# Share of As replaced by P as a control parameter for the maximum zone-centre vibration frequency of InAs (zinc blende)

The share of As replaced by P at which the maximum zone-centre vibration frequency of InAs (zinc blende) reaches 218.35 cm⁻¹, within 5.00 cm⁻¹, was determined from LDA calculations performed with the unnamed code. Only the settings 0, 25, 50, 75 and 100 % could be sampled in the calculations.

The search was started at 75 %, where 318.13 cm⁻¹ was found. A second run at 50 % was made to determine the direction, since the first value was too high. It yielded 312.32 cm⁻¹. The last step went in the right direction but not far enough, so 25 % was tried next. It gave 302.04 cm⁻¹.

Since the previous change was insufficient though correct in direction, the next run was made further on, at 0 %, yielding 215.33 cm⁻¹. This is within the tolerance, and the search was therefore ended. Interpolation between the runs places a value of exactly 218.35 cm⁻¹ at about 0.9 %.